### Memo: maximum zone-centre phonon frequency without LO shift requirement and candidate selection among crystals of space group Pmm2

Using UPET with PET-OMat-S, 10 crystals of space group Pmm2 are screened one at a time for a maximum zone-centre phonon frequency without LO shift of 641.9 cm⁻¹, within 20.0 cm⁻¹. From earlier calculations, the mean nearest-neighbour distance of each candidate is:

| candidate | mean nearest-neighbour distance (Å) |
|---|---|
| AlGaSbP | 2.49 |
| Ta3VP4 | 2.48 |
| TaNb3CN3 | 2.20 |
| Co3Ni3Sn2 | 2.55 |
| CuAgSnBi | 2.71 |
| FeNi2Pd | 2.53 |
| Pb2SeS | 2.98 |
| Nb4AsP3 | 2.56 |
| ZrTi3Si2Ge2 | 2.65 |
| TiV2WN4 | 2.11 |

Among crystals of space group Pmm2, a larger mean nearest-neighbour distance has mostly gone with a lower maximum zone-centre phonon frequency without LO shift in earlier results, and the search uses this as a guide.

1. Starting with Co3Ni3Sn2 gives a maximum zone-centre phonon frequency without LO shift of 253.0 cm⁻¹.
2. Since the result falls short, TaNb3CN3 is chosen for its smaller mean nearest-neighbour distance of 2.20 Å. Result: 648.2 cm⁻¹.

Target of 641.9 cm⁻¹ met. This crystal is the one the search was after.